We searched for the biaxial strain in the (10-10) plane at which Si (P6_3/mmc) had an in-plane stress of −7.382 GPa, allowing a deviation of 0.700 GPa. All runs used r2SCAN in GPAW 26.7.0. We could only run calculations at -3, -1.5, +1.5 and +3 %, so we limited the search to these settings.

Our first run was at −1.5 %. It gave −3.560 GPa.

We were too high at this stage. Since more stretching needs more tensile stress, we moved to −3 %, on the side that should correct this. That run gave −7.419 GPa.

The value lay within the tolerance, and the search was complete after two runs.